## Selection of a crystal with a target work function from films with (110) faces that contain bismuth

The question addressed here is which of 12 films with (110) faces that contain bismuth has a work function of 2.97 eV, within 0.05 eV. The work function is calculated with PBE in VASP, one candidate at a time.

Earlier calculations provide the mean nearest-neighbour distance for each candidate, as given in the following table.

\begin{tabular}{lrrr}
\hline
candidate & crystal structure & film & mean nearest-neighbour distance (Å) \\
\hline
KTl2Bi(110) & Heusler & 8.6 Å & 3.468 \\
NaBi(110) & P4/mmm & 4.9 Å & 3.230 \\
CePdBi(110) & half-Heusler & 12.1 Å & 2.886 \\
InAu2Sn2Bi(110) & – & 9 Å, Bi at the surface & 2.908 \\
NaLi2Bi3(110) & – & 7 Å, Li at the surface & 3.355 \\
MgNiBi(110) & half-Heusler & 6.7 Å & 2.649 \\
MnBiSb3(110) & – & 8 Å, Bi at the surface & 2.738 \\
AlNiPdBi(110) & Pmn2\_1 & 10.5 Å & 2.536 \\
In2Ni3Bi2(110) & C2/m & 8.0 Å & 2.631 \\
GaBi(110) & zinc blende & 11.4 Å & 2.779 \\
Rb2NaBi3(110) & – & 7 Å, Rb at the surface & 3.451 \\
PdBi2(110) & C2/m & 8.2 Å & 2.788 \\
\hline
\end{tabular}

Within films with (110) faces that contain bismuth, earlier results show a smaller work function mostly accompanying a larger mean nearest-neighbour distance, which guides the selection.

For MgNiBi(110), the first candidate, the calculated work function is 4.11 eV.

With the value too high, NaBi(110) is chosen next for its larger mean nearest-neighbour distance of 3.230 Å. Its result is 2.99 eV.

This crystal is the one looked for, and no further candidates need to be examined.